For Li2MnFeO4 (P2), the aim is a volume per atom of 9.04 Å³, within 0.01 Å³. The biaxial strain in the (001) plane is varied, and each setting is calculated with PBE in Quantum ESPRESSO 7.5. No settings other than -1.5, -1, -0.5 and 0 % can be run.

A first run at 0 % gives 9.15 Å³.

Because stretching a crystal usually gives it more volume, the search can respond to a value that is too high in a definite way. It continues with -0.5 %. That run gives 9.12 Å³.

Fitting a straight line through the last two runs suggests about -1.83 %. At -1.5 %, the nearest available setting, the value is 9.04 Å³.

This result is within the tolerance. No further run is needed.